# Screening crystals of three elements by minimum direct gap

We calculate the minimum direct gap of 13 crystals of three elements one by one with PW91 in GPAW until one reaches 3.2 eV within 0.1 eV. The calculations start from crystal structures relaxed with rev-vdW-DF2.

We start from the known mean atomic mass of the candidates, listed below.

```
candidate        mean atomic mass (u)
In2ICl (Amm2)                    98.0
GeSnO2 (P4/nmm)                  55.8
AlPN2 (C2/m)                     21.5
WTeS (P-3m1)                    114.5
Sn3Se5S (P3m1)                   87.0
GePb7O8 (Cm)                    103.2
Na2ICl (Amm2)                    52.1
WMoTe4 (P-6m2)                  131.7
Ge2SeS (P2_1/m)                  64.1
Bi2SO2 (R3m)                     96.4
GeSn7O8 (Cm)                     64.5
AlB2N3 (Cm)                      15.1
Bi2TeO2 (R3m)                   115.5
```

The choice follows a trend from earlier results for crystals of three elements: where the mean atomic mass is higher, the minimum direct gap is mostly smaller. The search starts at GeSn7O8, whose minimum direct gap is 1.6 eV. We continue with AlB2N3, whose mean atomic mass is lower at 15.1 u, because the last result is too low. This yields 3.3 eV. The result matches the target within the tolerance, which identifies this crystal as the one sought.